Mg2Pb (antifluorite): finding the pressure that gives a chosen density

For Mg2Pb (antifluorite), the density depends on the pressure. Runs with PBE+D3(BJ) in GPAW 26.7.0 are used to find where it equals 6.10 g/cm³, within 0.03 g/cm³. Only the settings 0, 2, 4 and 6 GPa can be computed.

We begin at 0 GPa. The result is 5.45 g/cm³.

At this stage the value is too low. Because pressure raises the density, the search moves to 2 GPa. The result is 5.70 g/cm³.

A linear estimate from the last two runs puts the target near 5.2 GPa. We run at 6 GPa, the closest available setting, and obtain 6.11 g/cm³.

With this result the target is met within the tolerance. In total the search took three runs.